# Tuning Ga4SbAs2P (Pm) to a chosen density by varying the share of Ga replaced by In

This search asks which share of Ga replaced by In gives Ga4SbAs2P (Pm) a density of 5.238 g/cm³, within 0.010 g/cm³. The calculations are done with PBEsol in VASP. Runs can be done at 0, 25, 50, 75 and 100 %, but not at any setting in between or beyond.

At 0 %, the first result is 5.151 g/cm³.

Starting at one end of the range gave a value below what we want. From here the search can only go one way, so we try 25 %. The result is 5.233 g/cm³. That falls close enough to 5.238 g/cm³, and the search is done.